The pressure is adjusted until the lattice parameter b of Al4SbAsP2 (Pmm2) lies within 0.0100 Å of 7.8300 Å. Each run uses PBEsol as implemented in VASP 6.6.1. The search is restricted to 0, 2, 4 and 8 GPa, since runs are possible at these settings alone.

The first run, at 0 GPa, gives 8.0605 Å. The value obtained so far was too high. It is known that pressure usually shortens the lattice parameters. The next run therefore used 2 GPa, on the side this points to. It gave 7.9930 Å.

A linear estimate puts the target at roughly 6.8 GPa. The nearest setting, 8 GPa, gives 7.8288 Å. With this result, the target of 7.8300 Å is met within the tolerance. The search is complete.